**Screening of crystals that contain gallium for a target value of mean nearest-neighbour distance**

This search concerns 12 crystals that contain gallium, of which one with a mean nearest-neighbour distance within 0.0300 Å of 2.3053 Å is to be found. Each candidate is evaluated separately in SIESTA with vdW-DF-cx. The candidates and their previously known mean atomic masses are as follows.

```
candidate,structure,mean atomic mass (u)
GaAlP2,R3m,39.7
Sc2GaInS6,R3,46.7
Ga4AsPN2,P-42m,51.6
GaAlAs2,R3m,61.6
Ga6In2Te3Se5,P3m1,89.1
Ga2In2Sb3P,Amm2,95.7
GaAlN2,Cm,31.2
ScGaGe2Te5,P3m1,99.8
Ga2TeSe,P-3m1,86.5
GaS,R-3m,50.9
GaCuF4,R-3m,34.9
Al2GaInO6,R3,33.5
```

For crystals that contain gallium, earlier results indicate that the mean nearest-neighbour distance is mostly larger where the mean atomic mass is higher. The candidates are chosen on this basis. A first calculation for GaAlAs2 gave a mean nearest-neighbour distance of 2.4932 Å. To bring the value down, the search moved to a lower mean atomic mass: Sc2GaInS6, with 46.7 u, gave 2.4890 Å. Since the value was above the target, GaAlN2 was tried next, with a lower mean atomic mass of 31.2 u. The result was 1.9153 Å. A straight line through the last two results put the target at a mean atomic mass of about 41.7 u. Of the remaining candidates, GaAlP2 came nearest (39.7 u) and gave 2.3196 Å. The target of 2.3053 Å is thereby met within the tolerance, and this crystal is identified as the one sought.